We look among 17 crystals of three elements for one with a density of 7.0 g/cm³, within 0.2 g/cm³. The density is calculated for one candidate at a time, with vdW-DF-C09 in SIESTA.

For each candidate, the known mean atomic mass is given below.

```
candidate                  mean atomic mass (u)
GeSnN2 (Ima2)                              54.8
FePS3 (C2/m)                               36.6
MgSn7O8 (R3m)                              61.5
VMoO5 (Amm2)                               32.4
NaNbO3 (cubic perovskite)                  32.8
Ge2SnO6 (C2/c)                             40.0
MgSiN2 (R3m)                               20.1
Ni3Pt3Sn2 (P-4m2)                         124.8
BaSnO3 (cubic perovskite)                  60.8
Al4CuRh (Cmmm)                             45.7
Ge4Se3S (Pm)                               69.9
Ti3NiSi8 (Pm-3m)                           35.6
W3MoO12 (P4mm)                             52.5
MgCr2O4 (Cmcm)                             27.5
Al2In3N5 (Cm)                              46.8
MgZn5O6 (P3m1)                             37.3
HfSeS (P-3m1)                              96.5
```

The choice follows a trend from earlier results for crystals of three elements: where the mean atomic mass is higher, the density is mostly higher.

1. A first calculation, for Al2In3N5, gives 5.8 g/cm³.
2. Since this is too low, a crystal with a higher mean atomic mass is taken next: BaSnO3, with a mean atomic mass of 60.8 u, which gives 7.1 g/cm³.

The result is close enough to 7.0 g/cm³, so this is the crystal looked for.